For NiSi2 (fluorite), the strain along [001] under uniaxial stress is sought at which the uniaxial stress equals −1.496 GPa to within 0.200 GPa. The runs use PBE in SIESTA. Calculations can be done at -2.4, -1.2, +1.2 and +2.4 % and at no other setting.

A first calculation at +1.2 % yields 0.869 GPa.
It is known that more stretching needs more tensile stress. With the current value too high, the search continues at −1.2 %, which yields −1.102 GPa.
Moving in the same direction, since the last step did not go far enough, the next run at −2.4 % yields −1.921 GPa.
The neighbouring settings −2.4 % and −1.2 % give results on either side of −1.496 GPa, but neither lies within the tolerance. The closer of the two is −1.2 %, with −1.102 GPa. A straight line between the two results reaches −1.496 GPa at about −1.8 %.